The task is to find, among 12 crystals of space group R3, a crystal whose band gap is 2.3 eV, within 0.2 eV. Each candidate is calculated in turn with r2SCAN+D3(BJ) as implemented in the unnamed plane-wave code.

Earlier calculations provide the volume per atom for every candidate. These values are collected below.

```
candidate	volume per atom (Å³)
Ti3Te5Se	26.297
Na2Li2Ta3NbO12	11.191
MgTiZnSnO6	10.743
NaLiTaNbO6	11.216
YV3O6	10.731
YGa3O6	10.538
Ga2SnI6	40.571
NaLiNb2O6	11.250
Zr3SeS5	23.258
Cd2SiSnO6	11.501
Al3GaIn4O12	10.287
Mg2TiSiO6	9.358
```

For crystals of space group R3, earlier results indicate that the band gap is mostly smaller when the volume per atom is larger. The search makes use of this. The search begins with Ti3Te5Se. Its band gap is 0.0 eV. This is too low, so a crystal with a smaller volume per atom comes next: Cd2SiSnO6, whose volume per atom is 11.501 Å³. It gives 2.4 eV. This crystal is therefore the one that was sought, and the search ends after two runs.